## Finding a crystal with the wanted electronic permittivity among crystals of space group R-3 that contain fluorine

This page follows a search among 13 crystals of space group R-3 that contain fluorine for an electronic permittivity of 1.78, within 0.02. Each candidate gets its own PBEsol calculation in VASP 6.6.1.

The following table gives the band gap of the candidates, taken from earlier calculations.

| candidate | band gap (eV) |
|---|---|
| RbPF6 | 7.24 |
| ScInF6 | 5.91 |
| AlInF6 | 5.20 |
| CsBrF6 | 4.03 |
| LiBiF6 | 2.86 |
| LiSbF6 | 5.01 |
| LiBrF6 | 3.74 |
| NaPF6 | 7.40 |
| GaInF6 | 4.43 |
| LiAsF6 | 5.30 |
| NaBiF6 | 3.07 |
| CsNbF6 | 5.60 |
| RbAsF6 | 5.21 |

Among crystals of space group R-3 that contain fluorine, a larger band gap mostly goes with a lower electronic permittivity, according to earlier results. This guides which candidate we try.

The first candidate is LiSbF6, and its electronic permittivity comes out as 2.08. Since the value is too high, we try RbPF6, which has a larger band gap (7.24 eV). It gives 1.93. This is too high, so we move to a crystal with a larger band gap: NaPF6, with 7.40 eV. It gives 1.78. This crystal meets the target of 1.78, so the search ends after three runs.